### Screening crystals of three elements for a target minimum direct gap

Calculations with LDA in the unnamed plane-wave code were made one candidate at a time to find which of 11 crystals of three elements had a minimum direct gap of 0.4 eV, with a tolerance of 0.1 eV. The atomic positions and cells had been relaxed with PBE before the present calculations were made.

The mean atomic mass of each candidate was already known and is listed in the following table.

| candidate | structure | mean atomic mass (u) |
|---|---|---|
| Ti3Se2O4 | C2 | 40.62 |
| HfSi3C4 | P3m1 | 38.85 |
| ZnSnO3 | R3c | 46.42 |
| AlIn2P3 | P3m1 | 58.26 |
| LiNO3 | R-3c | 13.79 |
| ZrSi3C4 | P3m1 | 27.94 |
| Ga3As2P | Imm2 | 65.00 |
| TiSi3C4 | P3m1 | 22.52 |
| AlIn2N3 | P3m1 | 49.77 |
| AgNO3 | R-3c | 33.97 |
| NaNO3 | R-3c | 17.00 |

In choosing among the candidates, use was made of earlier results for crystals of three elements: those with a higher mean atomic mass had mostly shown a smaller minimum direct gap.

The first crystal calculated was AgNO3. Its minimum direct gap came out at 1.8 eV.

Since the result was too high, the search moved to AlIn2P3, a crystal with a higher mean atomic mass of 58.26 u. Its value was 0.8 eV.

This was too high, so a crystal with a higher mean atomic mass was taken next: Ga3As2P, whose mean atomic mass was 65.00 u. It gave 0.4 eV.

The crystal examined last was accordingly the one being looked for.